## Screening films with (10-10) faces by ionisation energy

Which of 9 films with (10-10) faces has an ionisation energy of 6.16 eV, within 0.05 eV? We calculate the ionisation energy for one candidate at a time with SCAN in VASP. The calculations start from structures that had already been relaxed with PBE.

The following table summarises what earlier calculations tell us about the band gap of each candidate.

```json
[
  {"candidate": "LiZnSb(10-10)", "crystal structure": "P6_3mc", "film": "15.5 Å", "band gap (eV)": 0.4},
  {"candidate": "Pb4SeS3(10-10)", "crystal structure": "R-3m", "film": "6.2 Å", "band gap (eV)": 0.5},
  {"candidate": "Mg6Te2SeS3(10-10)", "crystal structure": "P31m", "film": "19.2 Å", "band gap (eV)": 2.9},
  {"candidate": "Cd2TeSe(10-10)", "crystal structure": "–", "film": "8 Å, Te at the surface", "band gap (eV)": 1.2},
  {"candidate": "HgSe(10-10)", "crystal structure": "P3_221", "film": "12.4 Å", "band gap (eV)": 1.6},
  {"candidate": "GaN(10-10)", "crystal structure": "wurtzite", "film": "11.2 Å", "band gap (eV)": 1.7},
  {"candidate": "CdTe(10-10)", "crystal structure": "–", "film": "12 Å, Te at the surface", "band gap (eV)": 1.4},
  {"candidate": "Cd6Te5Se(10-10)", "crystal structure": "P31m", "film": "20.8 Å", "band gap (eV)": 1.2},
  {"candidate": "CdSe(10-10)", "crystal structure": "–", "film": "8 Å, Se at the surface", "band gap (eV)": 1.6}
]
```

Within films with (10-10) faces, earlier results show the band gaps and ionisation energies mostly rising together, with a larger band gap usually meaning a higher ionisation energy. This is what guides our choice. HgSe(10-10) goes first, with an ionisation energy of 6.01 eV. The result is below the target, so we pick a crystal with a larger band gap. GaN(10-10), at 1.7 eV, gives 5.93 eV. With GaN(10-10), the result went away from the target, contrary to the rule of thumb. Clearly the band gap is not the whole story, but we continue. To bring the result up, we choose Mg6Te2SeS3(10-10), whose band gap is larger at 2.9 eV. The calculation gives 6.19 eV. This is the crystal we were looking for, and the search ends here.